The aim is to find the biaxial strain in the (001) plane at which the minimum direct gap of PbZrO3 (P4mm) reaches 2.52 eV, to within 0.01 eV. The minimum direct gap is calculated with PBEsol in VASP. Calculations are available only at the following settings: -0.75, 0, +0.75 and +1.5 %.

The search begins at 0 %, which gives 2.58 eV.
Too high so far. To find out which way to move, a second run is made at -0.75 %, and it yields 2.64 eV.
A linear estimate based on the last two runs gives about +0.75 %. Taking the nearest available setting, +0.75 %, the result is 2.52 eV.
With 2.52 eV at +0.75 %, the target is reached.